The aim is to find, among 10 crystals that contain carbon, one with a minimum direct gap of 1.17 eV, within 0.10 eV. Candidates are calculated one after another with r2SCAN in GPAW.

For each candidate, the mean nearest-neighbour distance is already known from previous calculations. The table lists these values.

| candidate | structure | mean nearest-neighbour distance (Å) |
|---|---|---|
| SrCN2 | R-3m | 1.5799 |
| GeSiC2 | R3m | 1.7736 |
| LiC | Immm | 1.7296 |
| K2PtC2 | P-3m1 | 2.1018 |
| Li2CN2 | I4/mmm | 1.5643 |
| Si2GeC5 | Cm | 1.7458 |
| Sc3C2I | P-3m1 | 2.4351 |
| SiC | R-3m | 1.7615 |
| CdGeCS | Pmm2 | 2.1220 |
| Si7SnC8 | P3m1 | 1.8988 |

For crystals that contain carbon, earlier results show that the minimum direct gap is mostly smaller where the mean nearest-neighbour distance is larger. This helps in choosing which candidate to try. Si2GeC5 is calculated first. The result is 2.05 eV. Too high. The search moves to a larger mean nearest-neighbour distance and takes Si7SnC8 (1.8988 Å). Its result is 2.95 eV. For Si7SnC8 the value went the wrong way, contrary to the rule of thumb. The mean nearest-neighbour distance alone does not decide the outcome, and the search continues. Since the value is too high, CdGeCS is chosen next for its larger mean nearest-neighbour distance, 2.1220 Å. It gives 0.16 eV. The last two results, on a straight line, point to a mean nearest-neighbour distance of about 2.0412 Å. Among those left, K2PtC2 is closest with 2.1018 Å. Its result is 1.13 eV. The result meets the target value 1.17 eV. This crystal is the one sought, found after four runs.